This section searches 9 crystals that contain zinc for one with a minimum optical phonon frequency of 102.74 cm⁻¹, to within 3.00 cm⁻¹. Candidates are calculated one at a time with MACE-MPA-0 in MACE. For each candidate, the bulk modulus is already known from earlier calculations. These values are listed below.

| candidate | structure | bulk modulus (GPa) |
|---|---|---|
| Mg2Zn2CdS5 | R3m | 58.90 |
| Zn3Cu2O5 | R3m | 126.98 |
| TiZn2 | cubic Laves | 120.86 |
| NbZn2 | cubic Laves | 148.12 |
| Zn6TeS5 | P3m1 | 61.01 |
| MgZn2CdO4 | Cm | 106.50 |
| Zn3HgTeS3 | Cm | 48.78 |
| Zn4TeSe2S | P3m1 | 53.48 |
| ZnAg2SnO4 | P-3m1 | 95.90 |

For crystals that contain zinc, it is known from earlier results that the bulk modulus and the minimum optical phonon frequency mostly rise together: those with a higher bulk modulus tend to have a higher minimum optical phonon frequency. This served as a guide in choosing.

The search begins with ZnAg2SnO4, for which the calculation gives 23.70 cm⁻¹. Since the result lies below the target, the next candidate should have a higher bulk modulus. This is NbZn2, with 148.12 GPa, and its calculation gives 103.96 cm⁻¹. The result agrees with the target of 102.74 cm⁻¹ within the tolerance, and the search among the crystals ends here.